Screening crystals that contain caesium by maximum zone-centre phonon frequency without LO shift

The task is to find which of 8 crystals that contain caesium has a maximum zone-centre phonon frequency without LO shift of 222.60 cm⁻¹, within 30.00 cm⁻¹. We calculate the maximum zone-centre phonon frequency without LO shift for one candidate at a time with MACE-MPA-0+D3(BJ) in MACE 0.3.16. The table below lists the volume per atom of each candidate, taken from earlier calculations.

```
candidate,volume per atom (Å³)
CsNbO3 (Amm2),18.892
Cs2MgS2O6 (R-3m),16.784
CsZnCl3 (cubic perovskite),24.918
CsScHf2O6 (Amm2),14.317
CsRbPb2Cl6 (P4/mmm),36.412
Cs2Sn2Br3Cl3 (P-4m2),36.621
CsLiTa2O6 (Fm-3m),13.180
CsRbPb2I6 (P4/mmm),50.177
```

For crystals that contain caesium, earlier results suggest that the volume per atom and the maximum zone-centre phonon frequency without LO shift move in opposite directions: a larger volume per atom mostly means a lower maximum zone-centre phonon frequency without LO shift. The choice of candidate follows this rule.

The search begins with CsNbO3. Its maximum zone-centre phonon frequency without LO shift is 825.95 cm⁻¹. Since the result is too high, the next candidate should have a larger volume per atom. We take Cs2Sn2Br3Cl3 (36.621 Å³) and get 224.78 cm⁻¹. This is the one we were looking for, found after two runs.